Among 10 crystals that contain germanium, I searched for one whose minimum direct gap equals 1.53 eV to within 0.09 eV, using r2SCAN+rVV10 calculations in VASP 6.6.1, one candidate at a time. Prior to these calculations, the crystal structures were relaxed with PBEsol. For all candidates, the mean atomic mass is known beforehand. The values are listed below.

```
candidate  structure  mean atomic mass (u)
Ge4TeSe2S         Cm                    76
Ge2SiN4         Imma                    33
SiGe5N8         R-3m                    36
SiGeSn2O8       Pmmm                    39
ZrGeC2          P3m1                    47
SnGeSiC       Pmn2_1                    58
Si5Ge2           R3m                    41
ZnGa2GeO6       I4/m                    37
Si3Ge4Sn       P-43m                    62
TaAlGe2O6     P4/mmm                    45
```

To choose among the candidates, I relied on earlier results for crystals that contain germanium: in these, the minimum direct gap is mostly smaller where the mean atomic mass is higher.

1. The first candidate is SiGe5N8, whose minimum direct gap comes out as 2.65 eV.
2. Because this is too high, I picked SnGeSiC next, with a higher mean atomic mass (58 u). The calculation yields 0.42 eV.
3. A straight line through the last two results puts the target at a mean atomic mass of about 47 u. Of the remaining candidates, ZrGeC2 comes nearest (47 u), and it gives 1.53 eV.

The search therefore ends here, with this crystal as the one sought.